Using Quantum ESPRESSO 7.5 with r2SCAN, we searched for the biaxial strain in the (001) plane that brought the band gap of RbBr (rock salt) to 4.73 eV, within a tolerance of 0.01 eV. The crystal structures had been relaxed with PBEsol before these calculations. Only the settings -1, 0, +1 and +2 % were available for the calculations.

At 0 %, the initial run resulted in 4.84 eV. The result exceeded the target. Since one run could not indicate the direction, a further run followed at −1 %, which gave 4.88 eV. Drawing a straight line through the last two points gave an estimate of about +2.7 %. The nearest available setting was +2 %, which gave 4.74 eV. The target of 4.73 eV was thus met within the tolerance, and no further runs were made.